## Which of the crystals of space group Fd-3m has the wanted density

Out of 9 crystals of space group Fd-3m, we want one whose density comes to 7.6 g/cm³, with a tolerance of 0.3 g/cm³. The density is computed with PET-OMAD-S in UPET 0.3.1, one candidate after another.

Each candidate comes with a known mean atomic mass, listed below.

| candidate | mean atomic mass (u) |
|---|---|
| NbVC2 | 42.0 |
| La2Sn2O7 | 57.0 |
| CO2 | 14.7 |
| Sn3N4 | 58.9 |
| VW | 117.4 |
| HfWC2 | 96.6 |
| TaWC2 | 97.2 |
| TaW | 182.4 |
| NbW | 138.4 |

The choice is guided by what earlier results show for crystals of space group Fd-3m: where the mean atomic mass is higher, the density is mostly higher as well.

1. We start with NbW, which gives 13.9 g/cm³.
2. That is too high, so we move to a crystal with a lower mean atomic mass: Sn3N4, at 58.9 u. It gives 7.4 g/cm³.

Its value is close enough to 7.6 g/cm³, which makes it the crystal we wanted. The search took two runs.